# Adjustment of volume per atom toward a set pressure for Ba (diamond)

The aim was to find the volume per atom at which the pressure of Ba (diamond) reached 0.2 GPa, within 0.1 GPa. Calculations with PBE in the unnamed code were used. Runs were possible only at 50.504, 52.798, 55.095, 57.391 and 59.687 Å³.

At 57.391 Å³, the first run gave −0.1 GPa. The value so far was too low. Since a smaller volume means a higher pressure, the next run used 55.095 Å³, which gave 0.3 GPa. That met the target of 0.2 GPa within the tolerance, which closed the search. Between the runs, 0.2 GPa itself corresponded to about 55.67 Å³, by interpolation.